Calculations with PBEsol in VASP 6.6.1 were used to find the share of Sb replaced by As at which InSb (zinc blende) has a lattice parameter a of 6.09 Å, within 0.02 Å. Only 0, 25, 50, 75 and 100 % are available as settings for these runs.

A value of 6.52 Å was obtained from the first run, at 0 %. Since the first run already used an extreme setting and its value came out too high, the search could only continue in one direction. The next run was made at 25 %, which gave 6.42 Å.

The step brought the value closer, but not close enough, so 50 % was tried next, further in the same direction. It gave 6.31 Å. A linear estimate from the last two runs puts the target at about 100 %, so the nearest setting available, 100 %, was used next. It gave 6.09 Å. This agrees with the target of 6.09 Å within the tolerance. In total, four runs were made.